# Searching crystals of space group P2/m for a wanted transverse speed of sound

Among 11 crystals of space group P2/m, we look for one whose transverse speed of sound comes to 4.7 km/s, with a tolerance of 0.1 km/s. We compute the transverse speed of sound candidate by candidate, using PET-OMat-S+D3(BJ) in UPET.

Earlier calculations supply the mean nearest-neighbour distance for all candidates, and I list them here.

| candidate | mean nearest-neighbour distance (Å) |
|---|---|
| YSc2InN4 | 2.277 |
| FeSeS | 2.266 |
| CaYScTe2Se2 | 2.794 |
| Sc2AlIn3N6 | 2.203 |
| Sc7InN8 | 2.231 |
| Y2ScAlN4 | 2.244 |
| Y3Sc2InN6 | 2.322 |
| Ca2Mg4Se3S3 | 2.692 |
| Sc5AlN6 | 2.186 |
| YScAlInN4 | 2.195 |
| BiSbTe3 | 3.051 |

For crystals of space group P2/m, earlier results link a larger mean nearest-neighbour distance to a lower transverse speed of sound in most cases, and this guides the choice. Our first calculation treats Sc7InN8 and gives a transverse speed of sound of 5.4 km/s. This is above the target, so we pick a crystal with a larger mean nearest-neighbour distance next: Y3Sc2InN6, with a mean nearest-neighbour distance of 2.322 Å. It gives 4.4 km/s. We fit a straight line to the last two results and obtain a mean nearest-neighbour distance of about 2.295 Å for the target. The closest remaining candidate, YSc2InN4 with 2.277 Å, gives 4.5 km/s. This is below the target, so we pick a crystal with a smaller mean nearest-neighbour distance next: Y2ScAlN4, with a mean nearest-neighbour distance of 2.244 Å. It gives 4.7 km/s. The result falls within the tolerance, so this is the crystal the search is after.